## Determination of the pressure at which CoNiPt2Si2 (R3m) attains a target density

The aim was to find the pressure for which the density of CoNiPt2Si2 (R3m) equals 11.650 g/cm³ to within 0.050 g/cm³. To this end, r2SCAN calculations were run with GPAW 26.7.0. The accessible settings are restricted to 0, 5, 10 and 20 GPa, and no runs are possible at any other value.

A first calculation was made at 0 GPa, yielding 11.364 g/cm³. So far the result is too low. It is known that pressure raises the density. Accordingly, 10 GPa is chosen as the next setting, and 11.902 g/cm³ is obtained. A linear estimate from the two most recent runs gives about 5.3 GPa. Since 5 GPa is the nearest available setting, it was used. The result was 11.643 g/cm³. This lies within the tolerance, and the search is ended.